### Choice of pressure to reach a specified lattice parameter b for NaLaZr2O6 (Pmm2)

For NaLaZr2O6 (Pmm2), the pressure is sought at which the lattice parameter b equals 8.294 Å within 0.006 Å. The search uses SevenNet-0 as implemented in SevenNet. The available runs are restricted to 0, 3, 6 and 9 GPa.

Run one is made at 0 GPa and gives 8.374 Å.

The value so far is too high. Since pressure usually shortens the lattice parameters, the next setting lies on the side this indicates, and 6 GPa gives 8.295 Å. This falls within tolerance, so the search is complete after two runs.